The question here is at which share of Cl replaced by S the gap between filled and empty levels of CaCl2 (Pnnm) reaches 0.413 eV, within 0.100 eV. I answered it with PBEsol calculations in VASP. Only a fixed set of settings could be run, namely 0, 6.25, 12.5 and 25 %.

At 6.25 %, the first calculation yielded 0.819 eV. Too high a value and no indication of direction led to a second run, at 0 %, which yielded 5.378 eV. The last step went the wrong way, so I moved to 12.5 %, on the other side, which gave 0.674 eV. Since the value moved toward the target but fell short, I went further, to 25 %, and obtained 0.368 eV. This falls within the tolerance, and the search was complete. Between the runs, the value of 0.413 eV would be met exactly at roughly 23.16 %.